The question here was which of the 9 crystals that contain iron reaches a density of states near the Fermi level of 0.745 states/eV per atom to within 0.010 states/eV per atom. I used PBEsol in VASP and calculated the candidates one after the other. The following table shows the mean nearest-neighbour distance of the candidates, as known from earlier calculations.

| candidate | structure | mean nearest-neighbour distance (Å) |
|---|---|---|
| FePt3 | C2/m | 2.6816 |
| Ga2FeCo | P4/mmm | 2.4624 |
| FeOs2Sn | Heusler | 2.6788 |
| Sr2FeNiO6 | P4/mmm | 2.0310 |
| Fe2Si | I4/mmm | 2.3595 |
| Nb2MnFe | P4/mmm | 2.6189 |
| FeCo2Pd3 | Pmm2 | 2.5366 |
| MnFe6Co | R-3m | 2.4124 |
| FeCoPtRh | Pmmm | 2.6057 |

Among crystals that contain iron, a larger mean nearest-neighbour distance mostly goes with a higher density of states near the Fermi level, according to earlier results. This helped me decide which candidate to try.

I started with Sr2FeNiO6, which gave 0.575 states/eV per atom. Since the result was below the target, I moved to a larger mean nearest-neighbour distance and tried Fe2Si (2.3595 Å), which gave 0.739 states/eV per atom. This crystal matches the target of 0.745 states/eV per atom within the tolerance, which ended my search.